# Finding a crystal with a chosen work function among films with (100) faces that contain palladium

Among 13 films with (100) faces that contain palladium, one with a work function of 4.08 eV (tolerance 0.06 eV) is sought. Candidates are calculated one after the other with PBEsol in GPAW 26.7.0.

The table below gives the mean nearest-neighbour distance of the candidates, as obtained in earlier calculations.

```
candidate       crystal structure                     film  mean nearest-neighbour distance (Å)
LaAl2Pd2(100)              P4/nmm                    4.4 Å                                 2.57
CuPd3(100)                 I4/mmm                    3.8 Å                                 2.59
MgInPd6(100)                    –   8 Å, Mg at the surface                                 2.71
PdPtSiGe(100)              Pmn2_1                    8.9 Å                                 2.41
SrPd2P2(100)               I4/mmm                    4.2 Å                                 2.43
CeGa2Pd2(100)              P4/nmm                    8.4 Å                                 2.60
PdF4(100)                  I4_1md                    9.9 Å                                 1.89
PdSeS(100)                 Pca2_1                    8.7 Å                                 2.27
Lu2InPd2(100)              P4/mbm                   11.3 Å                                 2.80
CuAgPdSn(100)              Pmn2_1                    9.0 Å                                 2.71
Ta5Ga9Pd6(100)                  –  10 Å, Pd at the surface                                 2.63
CoPdGe(100)                P4/nmm                    7.1 Å                                 2.40
LuHfInPd2(100)                  –   8 Å, Hf at the surface                                 2.76
```

For films with (100) faces that contain palladium, previous results indicate that the work function is mostly smaller where the mean nearest-neighbour distance is larger. This trend is used to choose candidates.

A first calculation, for Lu2InPd2(100), yields 3.42 eV. This is too low, so a crystal with a smaller mean nearest-neighbour distance is next: MgInPd6(100), whose mean nearest-neighbour distance is 2.71 Å. It gives 4.59 eV. From a linear estimate through the last two results, the target lies near a mean nearest-neighbour distance of 2.75 Å. The closest remaining candidate is LuHfInPd2(100), at 2.76 Å, which gives 4.03 eV. Since this is within the tolerance of the target, no further crystals need to be examined.